### Target longitudinal speed of sound for MgB2 (P6/mmm): a search over share of Mg replaced by Hf

Here the share of Mg replaced by Hf is varied until the calculated longitudinal speed of sound of MgB2 (P6/mmm) lies within 0.2 km/s of 10.7 km/s. All runs use PBEsol in VASP 6.6.1. Runs are possible only at the following settings: 0, 33.3, 66.7 and 100 %.

The search begins at 33.3 %, where the calculation gives 8.4 km/s. As the result is too low and the direction of change is not yet known, the workflow tries 66.7 % next and obtains 7.7 km/s. The last step moved the value the wrong way, so the next run is at 0 %, on the other side, and gives 10.8 km/s. The result is within the tolerance, so the workflow accepts it and stops the search.